# The Young's modulus of crystals of space group Cm and a search for a target value

Which of 12 crystals of space group Cm has a Young's modulus of 80 GPa, within 10 GPa? We calculate the Young's modulus with PET-MAD-S 1.6 in UPET, one candidate at a time.

First, the volume per atom of every candidate. Earlier calculations give these values:

```
candidate     volume per atom (Å³)
GaIn2Sb2P                   29.521
Al4SbAsP2                   23.202
Zr3Hf3CN5                   11.940
TaAsP                       16.980
KLi3Tl2I3Br3                31.132
Al2GaIn2P5                  22.386
Si6GeSnC8                   11.249
In4SbAsP2                   28.519
W3MoSi7Ge                   13.526
Al2GaBSb4                   26.158
GeSnTeS                     27.715
Al2Ga2InAs5                 23.882
```

Earlier results give us a rule of thumb for crystals of space group Cm. When the volume per atom is larger, the Young's modulus is mostly lower. This guides which candidate we try.

1. First candidate: Zr3Hf3CN5. Its Young's modulus is 397 GPa.
2. We are above the target. So we look for a larger volume per atom. GeSnTeS, at 27.715 Å³, gives 37 GPa.
3. Draw a straight line through the last two results. It reaches the target near a volume per atom of 25.831 Å³. The closest remaining candidate is Al2GaBSb4 (26.158 Å³), and it gives 92 GPa.

After three runs, the search stops here without a match. The results so far, read together with the rule that guided the search, put the wanted volume per atom between 26.158 Å³ and 27.715 Å³. None of the untried candidates falls in that range. The closest result was for Al2GaBSb4, at 92 GPa.